Target for this search: a Debye temperature of 623.4 K, within 9.0 K, among 10 crystals that contain silicon. The candidates are calculated one by one with PET-MAD-S 1.6 in UPET.

The candidates and their known values of the mean atomic mass are listed below.

| candidate | structure | mean atomic mass (u) |
|---|---|---|
| TiNbSi2Ge2 | F222 | 57.0 |
| SiGe5N8 | R-3m | 35.9 |
| MgCdSi2As4 | I-4 | 61.6 |
| WSiC2 | R3m | 59.0 |
| TaWSi2Ge2 | P4mm | 94.4 |
| Si4Ge3C | P-43m | 42.8 |
| ZrTiSi2Ge2 | F222 | 56.8 |
| TaVSi2 | R-3m | 72.0 |
| NiSi2 | fluorite | 38.3 |
| NbWSi2Ge2 | P4mm | 79.7 |

The choice is guided by a trend seen in earlier results for crystals that contain silicon: where the mean atomic mass is higher, the Debye temperature is mostly lower. For SiGe5N8, the first candidate, the calculation gave 835.2 K. The value lies above the target. The next calculation was for MgCdSi2As4, which has a higher mean atomic mass (61.6 u), and the result was 316.6 K. The straight line through the two latest results met the target at a mean atomic mass of about 46.4 u, and Si4Ge3C, at 42.8 u, was the nearest candidate left. It gave 513.7 K. The result falls short of the target. The next candidate is therefore NiSi2, whose mean atomic mass is lower at 38.3 u. Its result was 589.8 K. After four runs, no crystal meeting the condition has been found. The results and the search rule together place the mean atomic mass of the wanted crystal between 35.9 u and 38.3 u, a range that no remaining candidate occupies. Nearest to the target of 623.4 K was NiSi2, with 589.8 K.